Change in volume per atom across palladium-doped crystals that contain oxygen

Among 10 palladium-doped crystals that contain oxygen, I searched for one with a change in volume per atom of -4.1 %, within 0.1 %. The calculations used MACE-MPA-0 in MACE, one candidate per run. From earlier calculations we have the distance to the site's neighbours for each candidate:

```json
[
  {"candidate": "Cu2O", "crystal structure": "Pn-3m", "defect": "Pd-doped, cell of 48 atoms", "mean distance to neighbours (Å)": 2.033},
  {"candidate": "Ti2GaCuO6", "crystal structure": "R3", "defect": "Pd-doped, cell of 40 atoms", "mean distance to neighbours (Å)": 2.269},
  {"candidate": "TiO2", "crystal structure": "Pnma", "defect": "Pd-doped, cell of 24 atoms", "mean distance to neighbours (Å)": 1.998},
  {"candidate": "SrNi4O8", "crystal structure": "R-3m", "defect": "Pd-doped, cell of 26 atoms", "mean distance to neighbours (Å)": 2.004},
  {"candidate": "ZnO", "crystal structure": "zinc blende", "defect": "Pd-doped, cell of 32 atoms", "mean distance to neighbours (Å)": 2.201},
  {"candidate": "HfTiO4", "crystal structure": "Pmma", "defect": "Pd-doped, cell of 24 atoms", "mean distance to neighbours (Å)": 2.047},
  {"candidate": "Li2HfWO6", "crystal structure": "R3", "defect": "Pd-doped, cell of 40 atoms", "mean distance to neighbours (Å)": 2.297},
  {"candidate": "LiNbO3", "crystal structure": "R3c", "defect": "Pd-doped, cell of 40 atoms", "mean distance to neighbours (Å)": 2.029},
  {"candidate": "SnO2", "crystal structure": "I4_1/amd", "defect": "Pd-doped, cell of 30 atoms", "mean distance to neighbours (Å)": 2.079},
  {"candidate": "Ag2BiO3", "crystal structure": "Pc", "defect": "Pd-doped, cell of 24 atoms", "mean distance to neighbours (Å)": 2.028}
]
```

Earlier results for palladium-doped crystals that contain oxygen show that those with a larger distance to the site's neighbours mostly have a larger change in volume per atom. I used that to choose among the candidates.

The search began with Pd-doped Cu2O. That gives 0.4 %. Too high, so I picked Pd-doped TiO2, whose distance to the site's neighbours is smaller at 1.998 Å. Its result is -4.1 %. So this is the crystal that meets -4.1 %.